The target is a lattice parameter a of 4.872 Å for Ag2Au (C2/c), within 0.005 Å. The setting to vary is the share of Ag replaced by Pt. Each run uses PBEsol in the unnamed code. We can run the calculation at 0, 25, 50, 75 and 100 % only.

At 75 %, the first run gives 4.887 Å.

This is too high. One run does not show which way to go. So a second run is made at 25 %. It gives 4.941 Å.

The last two runs give a straight line. It reaches the target at about 89 %. We run at 100 %, the nearest setting, and get 4.875 Å.

The value lies within the tolerance, so we stop.